This entry determines the biaxial strain in the (110) plane at which NaSbO2 (P4mm) attains a mean nearest-neighbour distance of 2.143 Å, within a tolerance of 0.001 Å. The calculations use PBEsol and were run in VASP 6.6.1. Calculations can be performed only at the following settings: -2, -1, 0, +1 and +2 %.

Starting at 0 %, one obtains 2.139 Å. At this stage the result is too low. It is known that stretching a crystal usually moves its atoms apart, and the search therefore moves to +2 %, where the value is 2.149 Å. A linear estimate from the last two results places the target near +0.8 %. The run is therefore made at +1 %, the closest setting available, and yields 2.144 Å. It agrees with the target of 2.143 Å within the tolerance, which concludes the search.